Finding the pressure that gives InN (zinc blende) a target band gap

We search for the pressure that sets the band gap of InN (zinc blende) to 0.668 eV within 0.020 eV. Each run uses HSE06 in VASP. Calculations are available only at 0, 5, 10 and 15 GPa.

We begin with 0 GPa, which gives 0.539 eV.

At the edge of the available range, the first setting gives a value below the target. The search is thus restricted to one side. Setting 5 GPa is tried next and yields 0.660 eV. It matches 0.668 eV within the tolerance. The search ends after two runs.